Among 13 crystals that contain gallium, which one has a formation energy of -0.306 eV/atom to within 0.030 eV/atom? I find out by calculating candidates one by one with SevenNet-0, in SevenNet.

Earlier calculations give the following values of mean nearest-neighbour distance for the candidates.

```
candidate            mean nearest-neighbour distance (Å)
LiGa (Fd-3m)                                      2.7144
GaInN2 (P-4m2)                                    2.0419
Ga2Cu2SeS3 (I4/mmm)                               2.4832
Al2Ga3InAs6 (P3m1)                                2.4964
GaSn (CsCl type)                                  3.1416
Nb3Ga (Pm-3n)                                     2.6746
AlGaIn2N4 (Ama2)                                  1.9791
GaInS3 (R3c)                                      2.3532
Ga3Sb2P (I-4m2)                                   2.5473
Ga2PbTe4 (I-4m2)                                  2.7837
Ga2SbP (R3m)                                      2.4675
Mg2GaCuS4 (I-42m)                                 2.3606
AlGaO3 (Imma)                                     1.8586
```

For crystals that contain gallium, earlier results show that a higher formation energy mostly comes with a larger mean nearest-neighbour distance. This guides my choice among the candidates.

1. I start with Mg2GaCuS4 and obtain -0.981 eV/atom.
2. That is too low, so I turn to a crystal with a larger mean nearest-neighbour distance: LiGa, whose mean nearest-neighbour distance is 2.7144 Å. It gives -0.315 eV/atom.

The search is complete after two runs, since this is the crystal sought.